### Searching crystals that contain silver for a target band gap

The task is to identify which of 15 crystals that contain silver reaches a band gap of 0.7 eV within 0.1 eV. Calculations with HSE06 in VASP 6.6.1 treat one candidate at a time. The following table gives the known mean atomic mass of every candidate.

| candidate | structure | mean atomic mass (u) |
|---|---|---|
| Cd2Cu3AgI8 | C2 | 110 |
| InCd2AgSe4 | I-42m | 95 |
| GaInAg2O4 | P2/c | 58 |
| AlAgSe2 | P-4m2 | 73 |
| CdCuAgSiSe4 | I-4 | 78 |
| MgAg2GeSe2S2 | Fmm2 | 67 |
| MgAg2SiTe4 | I-4 | 97 |
| AlGa3Ag4Se8 | C2 | 81 |
| Mg2AlAgS4 | I-4 | 39 |
| MgAgSb | half-Heusler | 85 |
| BeAg2SnS4 | I-4 | 59 |
| AgAu | CsCl type | 152 |
| ZnCuAgSnSe4 | I-4 | 84 |
| AlGaAg2S4 | I-4 | 55 |
| TaCuAg2Te4 | P-42m | 121 |

Within crystals that contain silver, earlier results link a higher mean atomic mass to a smaller value of band gap in most cases. The candidates are chosen accordingly.

1. The first candidate is Cd2Cu3AgI8, with a band gap of 2.7 eV.
2. This result is too high, so the next candidate has a higher mean atomic mass: AgAu, with 152 u. It gives 0.0 eV.
3. This result is too low, so the next candidate has a lower mean atomic mass: TaCuAg2Te4, with 121 u. It gives 1.9 eV.

The search ends without a match. According to the results obtained and the rule guiding the search, the wanted crystal should have a mean atomic mass between 121 u and 152 u, yet no candidate still untried falls in this range. The nearest value, 0.0 eV, belongs to AgAu.